Tuning the density of ZnS (zinc blende) through the share of Zn replaced by Cu

The aim is to find the share of Zn replaced by Cu at which ZnS (zinc blende) has a density of 4.67 g/cm³, to within 0.02 g/cm³. The runs use PBEsol in GPAW 26.7.0. The choice is limited to 0, 25, 50, 75 and 100 %. Settings in between can't be run.

We start at 0 % and get 4.21 g/cm³. We started at the end of the range, and the result came out too low. That leaves settings on one side only. Next is 25 %, which gives 4.32 g/cm³. That step went the right way but not far enough, so the next run is further on, at 75 %. It gives 4.54 g/cm³. That was the right way, though not far enough. A run further on, at 100 %, gives 4.67 g/cm³. That matches 4.67 g/cm³ within the tolerance, so no more runs are needed.